Calculations with MACE-MPA-0 in MACE are used, one candidate at a time, to find which of 10 crystals that contain tantalum has a formation energy of -2.7795 eV/atom to within 0.1000 eV/atom.

Values of the mean nearest-neighbour distance, known from earlier calculations, are collected below for all candidates.

```json
[
  {"candidate": "Ta2Ge2O7", "structure": "Fd-3m", "mean nearest-neighbour distance (Å)": 2.072},
  {"candidate": "TaW2CN2", "structure": "Amm2", "mean nearest-neighbour distance (Å)": 2.182},
  {"candidate": "TaO2", "structure": "I4_1/amd", "mean nearest-neighbour distance (Å)": 2.022},
  {"candidate": "Ta4InTe4Se4", "structure": "F-43m", "mean nearest-neighbour distance (Å)": 2.626},
  {"candidate": "TaWC2", "structure": "Pmm2", "mean nearest-neighbour distance (Å)": 2.210},
  {"candidate": "Rb2KTa3O9", "structure": "P3m1", "mean nearest-neighbour distance (Å)": 2.129},
  {"candidate": "Ta2SiC", "structure": "Pmm2", "mean nearest-neighbour distance (Å)": 2.359},
  {"candidate": "TiTaNbRu9", "structure": "P4mm", "mean nearest-neighbour distance (Å)": 2.737},
  {"candidate": "Ti2TaNbO8", "structure": "Immm", "mean nearest-neighbour distance (Å)": 2.011},
  {"candidate": "Ta3NbSe10", "structure": "Pm", "mean nearest-neighbour distance (Å)": 2.483}
]
```

Among crystals that contain tantalum, a larger mean nearest-neighbour distance has mostly gone with a higher formation energy in earlier results, and the choice of candidates follows this.

1. The first candidate is TaWC2, with a formation energy of -0.2240 eV/atom.
2. Since the value is too high, a crystal with a smaller mean nearest-neighbour distance is chosen next. This is Ti2TaNbO8, with 2.011 Å, and it gives -2.9578 eV/atom.
3. The last two results, joined by a straight line, point to a mean nearest-neighbour distance of about 2.024 Å. With 2.022 Å, TaO2 comes closest of the remaining candidates. Its result is -2.7509 eV/atom.

With this result inside the tolerance, the search among crystals ends after three runs.